Finding the strain along [001] under uniaxial stress that gives ZrH2 (I4/mmm) a target Drude plasma energy

Target: a Drude plasma energy of 3.816 eV ± 0.007 eV for ZrH2 (I4/mmm). The setting varied is strain along [001] under uniaxial stress, and each run is a PBEsol calculation in the unnamed code. The available settings are limited to -3.6, -2.4, -1.2 and 0 %.

The first run, at -3.6 %, gives 3.860 eV.

The first run used a setting at one end of the available range, and its value was too high. Only settings on one side therefore remain, and the next is -1.2 %, which gives 3.776 eV.

Drawing a straight line through the last two results puts the target near -2.3 %. At -2.4 %, the nearest setting available, the value is 3.820 eV.

With 3.820 eV at -2.4 %, the condition is satisfied and the search ends after three runs.